We ask at which share of S replaced by Se the volume per atom of Zr3HfS8 (C222) reaches 24.501 Å³, within 0.100 Å³, and answer this with calculations using GFN1-xTB in tblite. We restrict the runs to 0, 25, 50, 87.5 and 100 %, and no intermediate settings are computed.

We begin at 100 % and obtain 26.334 Å³.

With the first run at the edge of the range and its value too high, every remaining candidate lies on one side. The search turns to 50 % and obtains 24.985 Å³.

Drawing a straight line through the two latest results puts the target near 32 %. At 25 %, the closest setting on offer, the result is 24.499 Å³.

With this result inside the tolerance, the search concludes.